Among 12 crystals of space group P6_3/mmc, one with a maximum zone-centre phonon frequency without LO shift of 833 cm⁻¹ (tolerance 20 cm⁻¹) is sought. Each candidate is calculated in turn with PBEsol in the unnamed plane-wave code. Earlier calculations give the volume per atom of each candidate:

| candidate | volume per atom (Å³) |
|---|---|
| AlInGe | 22.052 |
| RbScO2 | 16.190 |
| Li2AuP | 14.978 |
| BaSnS3 | 25.068 |
| Nb2InC | 15.487 |
| GaInGe | 22.038 |
| Na3As | 24.689 |
| Nb2AlC | 14.317 |
| PbTiO3 | 12.457 |
| Nb2GaC | 14.175 |
| Pt2Bi3 | 24.465 |
| Nb2RuC | 13.540 |

For crystals of space group P6_3/mmc, earlier results link a larger volume per atom mostly to a lower maximum zone-centre phonon frequency without LO shift. The next candidate is picked accordingly.

The first candidate is GaInGe, with a maximum zone-centre phonon frequency without LO shift of 211 cm⁻¹. Too low, hence PbTiO3, with volume per atom 12.457 Å³, which is smaller. It gives 835 cm⁻¹. So this crystal is the one sought.